# Adjusting the strain along [0001] under uniaxial stress to reach a set density in Si5SnC6 (P3m1)

The aim was to find the strain along [0001] under uniaxial stress for which Si5SnC6 (P3m1) has a density of 3.984 g/cm³, to a tolerance of 0.007 g/cm³. Calculations were carried out with PBEsol in VASP 6.6.1. Runs are available at 0, +1.5, +3 and +4.5 % and at no other settings.

We began at 0 %, which yielded 4.083 g/cm³. The value obtained so far was too high. Since stretching a crystal usually lowers its density, the next run used +1.5 %, which gave 4.036 g/cm³. From a linear estimate through the last two runs, the target should be reached at roughly +3.2 %. At +3 %, the closest accessible setting, the value was 3.989 g/cm³. The result is within the tolerance, and no further runs were needed. In total the search took three runs.

All of the runs discussed so far are collected in the following table, in the sequence in which they were performed.

| strain (%) | density (g/cm³) |
|---|---|
| 0 | 4.083 |
| 1.5 | 4.036 |
| 3 | 3.989 |